**Finding a target minimum direct gap among crystals of space group P2**

Search among 13 crystals of space group P2 for a minimum direct gap of 4.05 eV, within 0.10 eV. Each minimum direct gap is calculated separately, with PBE+D3(BJ) in VASP. We start from known values. Earlier calculations give the following formation energy for the candidates:

```
candidate  formation energy (eV/atom)
HfTiF8                        -3.4801
HfSnF8                        -3.0017
HfTiCl8                       -1.8016
YTaCl8                        -1.7656
TiSnI8                        -0.8432
ZrHfI4Cl4                     -1.5806
ZrHfBr8                       -1.6399
ZrTiSn2S8                     -0.9630
ScTaCl8                       -1.7079
Zn2AsBr                       -0.3604
HfTiBr8                       -1.5195
HfSnCl8                       -1.4842
TaAsCl8                       -1.1804
```

In crystals of space group P2, the minimum direct gap is mostly smaller where the formation energy is higher. Earlier results show this, and we use it to choose. TiSnI8 is calculated first. It gives 0.59 eV. The last result is too low. So a crystal with a lower formation energy is next: HfSnF8, with -3.0017 eV/atom. It gives 4.09 eV. The tolerance is met, so this is the crystal we wanted.